## Which of the crystals that contain lanthanum reaches the wanted band gap

Which of 10 crystals that contain lanthanum has a band gap of 2.3 eV, within 0.1 eV? The candidates were calculated one at a time with r2SCAN in the unnamed plane-wave code to answer this. Earlier calculations give the formation energy of every candidate, and these values are collected in the following table.

| candidate | structure | formation energy (eV/atom) |
|---|---|---|
| LaScO3 | C2/m | −3.688 |
| LaScAl2O6 | I-42m | −3.481 |
| LaSi2Ge2 | P-3m1 | −0.238 |
| LaNbO4 | C2/c | −3.427 |
| KLaTi2O6 | I-42m | −3.311 |
| LaAl2BiO6 | R32 | −2.927 |
| LaGa3 | Cu3Au type | −0.467 |
| LaS | rock salt | −2.459 |
| Ca3La3Pb2 | R-3m | −0.468 |
| LaAlGa | P-6m2 | −0.696 |

Since earlier results for crystals that contain lanthanum mostly pair a higher formation energy with a smaller band gap, candidates were chosen with this in mind.

The first calculation, for LaSi2Ge2, gives a band gap of 0.0 eV. The value is too low, which points to a crystal with a lower formation energy, and LaS, whose formation energy is −2.459 eV/atom, yields 0.0 eV. As the result falls short of the target, LaScO3, with a lower formation energy of −3.688 eV/atom, is calculated next and gives 3.7 eV. A straight line through the last two results puts the target at a formation energy of about −3.223 eV/atom. Of the candidates left, KLaTi2O6 comes nearest, at −3.311 eV/atom, and it gives 2.3 eV. This is the crystal the search was looking for, so no further candidates were examined.